# Finding a target effective electron mass among crystals that contain titanium

Candidates come from a set of 10 crystals that contain titanium, and PBEsol calculations in SIESTA 5.4.2 give the effective electron mass of each in turn until one reaches 2.2 mₑ, within 0.1 mₑ. The crystal structures come from a prior relaxation with PBE.

From earlier calculations, the minimum direct gap of every candidate is already known:

```
candidate            minimum direct gap (eV)
HfTiPb2O6 (P4mm)                       2.132
Ti2AlNi2P (R3m)                        0.371
ZrHfTi2O8 (Pm)                         3.395
Ti2AlPd2P (R3m)                        0.546
Ti2AlPt2P (R3m)                        0.650
TiSiO4 (R-3m)                          3.761
Hf3TiO8 (I-42m)                        3.472
Sr3Ti2SnO9 (P4/mmm)                    2.200
TiPt2SnS8 (C2/m)                       0.636
TiO2 (Pnma)                            3.093
```

The choice follows a trend in earlier results for crystals that contain titanium: where the minimum direct gap is larger, the effective electron mass is mostly larger as well.

The search begins with Hf3TiO8. Its effective electron mass comes out at 2.9 mₑ. Too high, so we turn to Sr3Ti2SnO9, whose minimum direct gap of 2.200 eV is smaller. It gives 0.6 mₑ. A straight line through the last two results puts the target at a minimum direct gap of about 3.085 eV. Of the remaining candidates, TiO2 comes nearest (3.093 eV) and gives 2.2 mₑ. This crystal is the one the search looks for, so the search ends here.